**Finding the biaxial strain in the (0001) plane that gives GaInN2 (R-3m) a chosen mean nearest-neighbour distance**

This part searches for a value of the biaxial strain in the (0001) plane that brings the mean nearest-neighbour distance of GaInN2 (R-3m) to 2.1473 Å. Results within 0.0020 Å count as a match. The method is PET-MAD-S 1.6, and the program is UPET. We were limited to runs at -3.6, -2.4, -1.2 and 0 %.

I started at 0 %. This gives 2.1898 Å. So far the result is too high. Since stretching a crystal usually moves its atoms apart, the next setting should be -2.4 %. The run with -2.4 % gives 2.1608 Å.

A straight line through the last two runs reaches the target at about -3.5 %. The nearest available setting is -3.6 %. It gives 2.1468 Å. This result is within the tolerance of the target. The search ends here.